In search of the right biaxial strain in the (100) plane: the density of YB3O6 (Ibam)

Calculations with PET-OMat-S, performed in UPET, are used to locate the biaxial strain in the (100) plane at which YB3O6 (Ibam) has a density of 3.60 g/cm³, within 0.01 g/cm³. Calculations are available only at the following settings: -2.4, -1.2, 0, +1.2 and +2.4 %.

The first run, at -1.2 %, gives 3.65 g/cm³.

It is well established that stretching a crystal usually lowers its density. As the current result was too high, the setting 0 % was the sensible next choice, and it returned 3.60 g/cm³. The value is acceptably close to 3.60 g/cm³, and no further runs are required.